The task is set for Lu2YScO6 (R3). At which biaxial strain in the (11-20) plane does its in-plane stress come to -1.323 GPa, within 0.200 GPa? Calculations with r2SCAN in VASP are used to answer this. Runs are possible only at -1, -0.5, +0.5 and +1 %.

First, +1 % is tried. It gives 2.396 GPa. -0.5 % is chosen next. The reason is that the current value is too high and more stretching needs more tensile stress. The run at -0.5 % gives -1.246 GPa. The tolerance is met, so no further runs are needed.